At which biaxial strain in the (001) plane does YH3 (Fm-3m) have an in-plane stress of 1.50 GPa? A deviation of up to 0.10 GPa is accepted. The search uses PBEsol calculations run in the unnamed plane-wave code. No runs can be made at settings other than -2.4, -1.2, +1.2 and +2.4 %.

The first run is made at -2.4 %. It gives -0.96 GPa.

The last result was too low. It follows from physics that more stretching needs more tensile stress. The search accordingly proceeds to +1.2 %. The run gives 0.31 GPa.

The target is still ahead in the same direction. The run at +2.4 % gives 1.48 GPa.

The target of 1.50 GPa is met within the tolerance. The search stops here.